**Which of the crystals that contain indium has the wanted density**

The target is a density of 3.94 g/cm³, within 0.30 g/cm³. There are 13 crystals that contain indium to choose from. Candidates are calculated one by one, using r2SCAN in the unnamed code. The table lists the mean atomic mass of each candidate. These values are already known.

```
candidate       structure  mean atomic mass (u)
Ga5InN6                Cm                  45.6
Sc3AlIn2N6           P31m                  39.6
InAu               P4/mmm                 155.9
In2Cu           CdI2 type                  97.7
InBiSbAs              R3m                 130.1
GaIn3Sb4              R3m                 112.7
Al2GaInAsP3            Cm                  50.8
AlIn2BiAs2             Cm                 102.6
Y2GaInO6            P-6m2                  45.8
LaInPd              P-62m                 120.0
Cs2InPBr6          P4/mmm                  89.1
In4SbAs2P             R3m                  95.2
In2Ir        antifluorite                 140.6
```

For crystals that contain indium, earlier results link two properties. When the mean atomic mass is higher, the density is mostly higher. The search follows this trend.

The first calculation is for InBiSbAs. It gives a density of 7.82 g/cm³. That is too high. So the next crystal should have a lower mean atomic mass. The choice is Cs2InPBr6, with a mean atomic mass of 89.1 u. It gives 4.36 g/cm³. The value is too high. The next crystal, Al2GaInAsP3, has a lower mean atomic mass: 50.8 u. It gives 3.79 g/cm³. This crystal meets the target of 3.94 g/cm³. The search is complete.